Here is how I searched 10 films with (010) faces for an ionisation energy of 3.1 eV, within 0.1 eV. The runs used PBEsol in Quantum ESPRESSO, one candidate at a time.

These are the mean nearest-neighbour distances from earlier calculations, one per candidate.

```
candidate	crystal structure	film	mean nearest-neighbour distance (Å)
MgSnO2(010)	P2_1/m	7.0 Å	2.0226
Ba2CuO3(010)	Immm	8.2 Å	2.1274
Sc3AlInN5(010)	Imm2	4.5 Å	2.1270
PbSO3(010)	P2_1/m	8.0 Å	1.7362
Li2AlGaO4(010)	C2/m	7.1 Å	1.8955
Ge2N2O(010)	Cmc2_1	11.6 Å	1.7772
AlGa2B3N6(010)	Cm	4.3 Å	1.5809
Zn3CdO4(010)	Cm	8.3 Å	1.9507
RbKCu2O4(010)	Amm2	9.4 Å	2.0227
ZnBeHgTe3(010)	Cm	6.4 Å	2.4987
```

Among films with (010) faces, a larger mean nearest-neighbour distance mostly goes with a lower ionisation energy. That guides the choice here.

The first candidate was RbKCu2O4(010). Its ionisation energy came out at 3.6 eV.

The result was above the target. So I went to a larger mean nearest-neighbour distance and chose Ba2CuO3(010) (2.1274 Å). That gave 3.2 eV.

That matches 3.1 eV within the tolerance. This is the one. It took two runs.